The goal is a work function of 3.91 eV, within 0.04 eV. The candidates are 14 films with (110) faces that contain germanium. We calculate them one after the other with PBEsol, using GPAW 26.7.0. Earlier calculations provide one more number per candidate, the mean nearest-neighbour distance. See the table.

| candidate | crystal structure | film | mean nearest-neighbour distance (Å) |
|---|---|---|---|
| TiTaSi2Ge2(110) | F222 | 8.4 Å | 2.542 |
| TiVGe4(110) | F222 | 6.4 Å | 2.499 |
| TiNbSi2Ge2(110) | F222 | 8.5 Å | 2.541 |
| Li2CdGe(110) | Heusler | 6.7 Å | 2.683 |
| CoNiSiGe(110) | Pmm2 | 8.9 Å | 2.322 |
| TiNbGe4(110) | F222 | 8.6 Å | 2.582 |
| WMoSi3Ge(110) | P4mm | 9.1 Å | 2.536 |
| BaGe5(110) | Imma | 8.4 Å | 2.685 |
| HfTiSi2Ge2(110) | F222 | 6.5 Å | 2.502 |
| Li2ZnGe(110) | F-43m | 10.8 Å | 2.574 |
| Li2AgGe(110) | Heusler | 6.6 Å | 2.602 |
| TiSiGe(110) | F222 | 8.4 Å | 2.528 |
| ZrPtGe(110) | half-Heusler | 6.5 Å | 2.582 |
| ZnCo2Ge(110) | Heusler | 8.0 Å | 2.409 |

This rule holds for films with (110) faces that contain germanium in earlier results: if the mean nearest-neighbour distance is larger, the work function is mostly smaller. It guides the search.

1. Candidate 1 is ZrPtGe(110). We get a work function of 4.12 eV.
2. The result is too high, so we go to a larger mean nearest-neighbour distance. The next candidate is Li2AgGe(110) (mean nearest-neighbour distance 2.602 Å). We get 3.89 eV.

So this crystal is the one we wanted. We stop.